## Point defects in crystals that contain silicon: locating a crystal with a prescribed maximum gap near the Fermi level

From 11 point defects in crystals that contain silicon, a crystal with a maximum gap near the Fermi level of 2.430 eV, within 0.100 eV, was sought. Each candidate was calculated individually with PBEsol in VASP.

Previously calculated values of the distance to the site's neighbours for the candidates are summarised below.

```
candidate,crystal structure,defect,mean distance to neighbours (Å)
Si5SnC6,P3m1,"Bi-doped, cell of 48 atoms",2.183
TiSiC2,P3m1,"Nb-doped, cell of 36 atoms",2.023
Hf2SiSnO8,I-4m2,"Al-doped, cell of 48 atoms",1.750
Si4GeC5,I-4,"In-doped, cell of 40 atoms",2.149
Si3N4,I-43d,"C-doped, cell of 28 atoms",1.823
ZnSiAs2,I-42d,"Ge-doped, cell of 32 atoms",2.435
Si5GeN8,I-4,6.25% C,1.835
Si2GeSnO8,Immm,"Ta-doped, cell of 48 atoms",1.988
SiCO4,C222_1,"Ga-doped, cell of 24 atoms",1.805
HfTi2SiO8,Pm,12.5% F,2.498
SiSnC2,P3m1,"Pb-doped, cell of 48 atoms",2.189
```

For point defects in crystals that contain silicon, previous results indicated that a larger distance to the site's neighbours was mostly accompanied by a smaller maximum gap near the Fermi level. This trend was used to choose the next candidate. The search began with Al-doped Hf2SiSnO8, which gave 3.310 eV. Since the value exceeded the target, the next candidate had a larger distance to the site's neighbours. This was Si5GeN8 with 6.25% C (1.835 Å), which gave 2.183 eV. From the last two results, a straight line indicated a distance to the site's neighbours of about 1.816 Å. Of the crystals not yet calculated, C-doped Si3N4 (1.823 Å) was closest and gave 2.377 eV. This crystal was therefore the one sought, and the search ended.